## Finding the pressure that gives GaInO3 (P6_3/mmc) the wanted maximum zone-centre phonon frequency without LO shift

At which pressure does the maximum zone-centre phonon frequency without LO shift of GaInO3 (P6_3/mmc) come to 665 cm⁻¹, within 2 cm⁻¹? Calculations with PBEsol in VASP answer this. The available settings are limited to 0, 1.5, 3 and 6 GPa, and no runs are possible between or beyond them.

The first run, at 0 GPa, gives 648 cm⁻¹. The starting setting sat at the edge of what is available, and the value it produced is too low. That leaves only settings on one side. Running 3 GPa next gives 665 cm⁻¹. This meets the tolerance, and no further runs are needed.